# Effective electron mass among crystals that contain tantalum

Our aim was to find a candidate among 8 crystals that contain tantalum with an effective electron mass within 0.04 mₑ of 1.41 mₑ. The calculations were done one crystal at a time in Quantum ESPRESSO with PBE. Here are the minimum direct gaps of all the candidates, as found in earlier calculations.

```
candidate   structure  minimum direct gap (eV)
LaTaN2F2       Cmc2_1                     2.60
KLiTa2O6          R3m                     2.70
Cs3Ta2NbO9      P-3m1                     1.70
LiTaO3            R-3                     4.48
TaNb3N4          Pmm2                     0.65
RbLiTa2O6        Amm2                     2.93
TaTl3Se4        I-43m                     2.26
Li2TaNbO6         R-3                     2.98
```

Earlier results for crystals that contain tantalum show that those with a larger minimum direct gap mostly have a larger effective electron mass. We used this to guide which candidate to try. For LiTaO3, our first candidate, we get an effective electron mass of 2.94 mₑ. The result is too high. LaTaN2F2, with a minimum direct gap of 2.60 eV, is a candidate with a smaller minimum direct gap, and it gives 1.41 mₑ. So this is the crystal we were looking for.